The aim is to find the biaxial strain in the (100) plane at which the mean nearest-neighbour distance of La2LuYO6 (Pm) reaches 2.278 Å, within 0.001 Å. Calculations with PBE in the unnamed code answer this. Runs could be carried out at -1.6, -0.8, 0, +0.8 and +1.6 % and at no other setting.

The initial setting is 0 %. It gives 2.276 Å. It is known that stretching a crystal usually moves its atoms apart. With the current value too low, this fixes the side on which the next setting lies. The run at +0.8 % gave 2.282 Å. Between the neighbouring settings 0 % and +0.8 %, the result passes the target of 2.278 Å. Neither of the two results is close enough to count. The closest is the one for 0 %, at 2.276 Å. The target would be reached at about +0.27 % if the result varied linearly between them.